This brief looks among 16 indium-doped crystals that contain arsenic for one with a gap between filled and empty levels of 0.93 eV, with a tolerance of 0.05 eV. Runs use PBEsol in VASP, one candidate at a time.

The table below lists the distance to the site's neighbours of every candidate, taken from earlier calculations.

| candidate | crystal structure | defect | mean distance to neighbours (Å) |
|---|---|---|---|
| AlGa2As3 | Imm2 | In-doped, cell of 30 atoms | 2.6013 |
| Al2Ga4As5P | P3m1 | In-doped, cell of 36 atoms | 2.5926 |
| Mg2HfSiAs4 | I-4 | In-doped, cell of 32 atoms | 2.6290 |
| CdSiAs2 | I-42d | In-doped, cell of 32 atoms | 2.6599 |
| GaAl3As4 | P-43m | In-doped, cell of 32 atoms | 2.6080 |
| AlGaAsP | Pmm2 | In-doped, cell of 32 atoms | 2.5573 |
| GaAlAs2 | P-4m2 | In-doped, cell of 32 atoms | 2.6037 |
| Al5As4P | R3m | In-doped, cell of 30 atoms | 2.5957 |
| Li4Zn4As3P | P-43m | In-doped, cell of 24 atoms | 2.6609 |
| Ga6SbAs5 | P3m1 | In-doped, cell of 36 atoms | 2.6116 |
| Ga3AgAs2Se2 | P-4m2 | In-doped, cell of 32 atoms | 2.5990 |
| Al6As5P | P3m1 | In-doped, cell of 36 atoms | 2.5957 |
| Al3Ga3As4P2 | P3m1 | In-doped, cell of 36 atoms | 2.5661 |
| Ga3Sb2As | Imm2 | In-doped, cell of 30 atoms | 2.7178 |
| CdAs2 | I4_122 | In-doped, cell of 24 atoms | 2.7533 |
| Ga3As2P | P6_3mc | In-doped, cell of 36 atoms | 2.5777 |

Guide for the choice: in earlier results for indium-doped crystals that contain arsenic, crystals with a larger distance to the site's neighbours have mostly had a smaller gap between filled and empty levels. The search begins with In-doped Al6As5P, with a gap between filled and empty levels of 1.21 eV. The result is above the target. Next is In-doped Mg2HfSiAs4, whose distance to the site's neighbours is larger at 2.6290 Å. It gives 0.00 eV. From a straight line through the two latest results, the target lies near a distance to the site's neighbours of 2.6034 Å. In-doped GaAlAs2, with 2.6037 Å, is closest and gives 0.96 eV. The search ends with In-doped GaAlAs2, at 0.96 eV, after three runs.